**Matching a desired transverse speed of sound within a set of crystals that contain aluminium**

We want to find, among 15 crystals that contain aluminium, one whose transverse speed of sound is 3.74 km/s to within 0.10 km/s. Each candidate is calculated in turn with PBEsol in VASP.

Earlier calculations give the mean nearest-neighbour distance for every candidate, as listed in the following table.

```
candidate      structure  mean nearest-neighbour distance (Å)
Al2Cu             I4/mcm                                 2.51
AlGa3Sb3As           R3m                                 2.58
AlInO3               R3c                                 1.93
Nb2AlCu             Pmmm                                 2.71
Al5SbAs2P2          Imm2                                 2.45
Al2GaInSbAsP2         Cm                                 2.46
Sc2AlGaN4           P3m1                                 1.96
AlNi                C2/m                                 2.43
AlIn5Sb3As3         P3m1                                 2.66
AlSb            wurtzite                                 2.67
Al5GaN6             P31m                                 1.90
Be2AlRh3           P-3m1                                 2.42
YScAl2N4            C2/m                                 2.11
YAlGe             I4_1md                                 2.64
Al2B2PN3              Pm                                 1.69
```

Earlier results help here. Among crystals that contain aluminium, those whose mean nearest-neighbour distance is larger mostly have a transverse speed of sound that is lower, and this guides the choice.

The first candidate is Al2GaInSbAsP2, and its transverse speed of sound comes out as 2.76 km/s. The value lies below the target, so the next candidate should have a smaller mean nearest-neighbour distance. We choose YScAl2N4 (2.11 Å) and obtain 4.93 km/s. Following a straight line through the previous two results leads to a mean nearest-neighbour distance of about 2.30 Å, so the next candidate is Be2AlRh3, at 2.42 Å. It gives 3.68 km/s. This crystal is the one we were looking for, found after three runs.